The aim is a volume per atom of 11.84 Å³ for HfSi2 (Cmcm), within 0.30 Å³, by changing the pressure. Each setting was calculated with PBE, using the unnamed plane-wave code. Keep in mind that we can only run the calculations at -2, -1, 0, 7, 30, 50, 75 and 100 GPa, so the answer has to be one of those settings.

I started at 50 GPa, which gives 12.83 Å³. The current result is too high, and pressure lowers the volume per atom. Putting those two together, the next setting to try was 75 GPa. It gave 11.92 Å³. This is close enough to the target of 11.84 Å³, and the search ends after two runs.